One of 11 crystals that contain mercury is to be identified whose volume per atom comes to 14.1 Å³, within 0.8 Å³. The candidates are calculated in turn with r2SCAN in the unnamed plane-wave code.

The candidates are listed below with their mean atomic mass, which is known beforehand.

| candidate | structure | mean atomic mass (u) |
|---|---|---|
| HgTe | I-4m2 | 164 |
| Ag2HgSiSe4 | I-4 | 95 |
| Hg8H | R-3m | 178 |
| HgTe | zinc blende | 164 |
| HgTe | wurtzite | 164 |
| Ti2Hg | P6/mmm | 99 |
| HgH | NiAs type | 101 |
| Hg4S3O | P-43m | 114 |
| HgS3 | P4/mmm | 74 |
| MgHgO2 | P-4m2 | 64 |
| HgSb | WC type | 161 |

For crystals that contain mercury, previous calculations indicate that the volume per atom is mostly larger where the mean atomic mass is higher. The candidates are selected on this basis. Starting with HgTe (I-4m2), one obtains 28.0 Å³. Too high a result calls for a lower mean atomic mass. The candidate Ag2HgSiSe4, at 95 u, gives 25.9 Å³. Being above the target, the result points to a crystal with a lower mean atomic mass. For MgHgO2, with 64 u, the calculation gives 14.5 Å³. The crystal thus meets the target of 14.1 Å³, and no further candidate is examined.